The lattice parameter c of BN (wurtzite) depends on the share of N replaced by P. We look for the share of N replaced by P that gives 4.2021 Å, within 0.0500 Å. For this we run PBEsol calculations in the unnamed code. Only a fixed set of settings is available. These are 0, 16.7, 50, 83.3 and 100 %.

A first run at 16.7 % gives 4.4107 Å.

Too high so far. A single run cannot show the direction. We therefore try 0 %, which gives 4.2033 Å. This result matches 4.2021 Å within the tolerance. So the search is complete.